The search covers 12 crystals of space group Im-3m and looks for a maximum zone-centre phonon frequency without LO shift of 230 cm⁻¹ ± 3 cm⁻¹. Each candidate gets its own SevenNet-l3i5 calculation in SevenNet 0.13.0. The table gives the known mean atomic mass of each candidate.

```
candidate  mean atomic mass (u)
Ni3Ru5                       85
Fe5Mo3                       71
Fe7Ru                        61
Rh3Ru5                      102
Ni7Ru                        64
Ti3Ni5                       55
Al7Pd3                       51
Co7Ru                        64
RuW7                        173
Cu3Ru5                       87
Cd7Pd3                      111
Ti3Ru5                       81
```

Earlier results for crystals of space group Im-3m show a trend: as the mean atomic mass grows, the maximum zone-centre phonon frequency without LO shift mostly falls. This trend steers the choice of the next candidate.

1. The first calculation treats Ti3Ni5 and yields 296 cm⁻¹.
2. Since the value is too high, we choose Rh3Ru5, whose mean atomic mass is higher at 102 u. Its result is 211 cm⁻¹.
3. By a straight line through the last two results, the target lies near a mean atomic mass of 91 u. Closest among those left is Cu3Ru5 with 87 u, and it gives 232 cm⁻¹.

The value falls within the tolerance, which makes this the crystal the search looks for.